Here we search for the pressure that gives V3Ga (Pm-3n) a mean nearest-neighbour distance of 2.3979 Å, within 0.0030 Å, using PBE in Quantum ESPRESSO. Keep in mind that runs can be done at 0, 4, 8 and 16 GPa and nowhere in between.

At 0 GPa, the first result is 2.4636 Å. Because pressure usually brings the atoms closer together, a value that is too high points to 8 GPa. That run gives 2.4282 Å. A straight line through the last two runs reaches the target at about 14.8 GPa. The nearest available setting is 16 GPa, which gives 2.3987 Å. So the answer is 16 GPa, where the result is 2.3987 Å. That took three runs.